We have 12 crystals of space group P-43m that contain tin and want the one with a formation energy of -0.719 eV/atom, allowing 0.080 eV/atom. The formation energy is calculated with PBEsol in VASP 6.6.1 for one candidate at a time. For each candidate, the mean nearest-neighbour distance is known from earlier calculations, as shown in the table.

```
candidate    mean nearest-neighbour distance (Å)
K4SnO4                                    2.3672
Zr3TiPd4Sn4                               2.7007
Si3Sn5                                    2.6382
Sn3C5                                     1.8444
Pd4SnN4                                   2.1551
SiGe4Sn3                                  2.5167
K4SnS4                                    2.7563
Cs4SnS4                                   2.8881
Cs4SnTe4                                  3.1917
Rb4SnS4                                   2.8162
ZrTi3Pd4Sn4                               2.6636
Ge5Sn3                                    2.5535
```

For crystals of space group P-43m that contain tin, a larger mean nearest-neighbour distance mostly goes with a lower formation energy, according to earlier results. This helps us decide which candidate to try.

Starting with Cs4SnS4, we get a formation energy of -1.018 eV/atom. That is too low, so the next candidate should have a smaller mean nearest-neighbour distance: K4SnS4, with 2.7563 Å. It gives -0.961 eV/atom. A straight line through the last two results puts the target at a mean nearest-neighbour distance of about 2.1967 Å. Of the remaining candidates, Pd4SnN4 (2.1551 Å) comes nearest, and it gives 0.971 eV/atom. Fitting a straight line through the last two results, the target lies near a mean nearest-neighbour distance of 2.6810 Å. So we try ZrTi3Pd4Sn4, with a mean nearest-neighbour distance of 2.6636 Å, and obtain -0.674 eV/atom. This is within the tolerance, so this crystal is the one we were looking for.